The density of BaTiO3 (P4mm) is to be brought to 5.593 g/cm³, within 0.020 g/cm³, by a suitable choice of biaxial strain in the (110) plane. The calculations use PBE in the unnamed code. Runs are possible at -2.4, -1.2, 0, +1.2 and +2.4 %, and not at any setting in between.

The first run, at +1.2 %, gives 5.697 g/cm³. It is known that stretching a crystal usually lowers its density. As the value obtained so far is too high, the search moves to +2.4 %, and the result there is 5.594 g/cm³. This is within the tolerance of the target, so the search ends after two runs.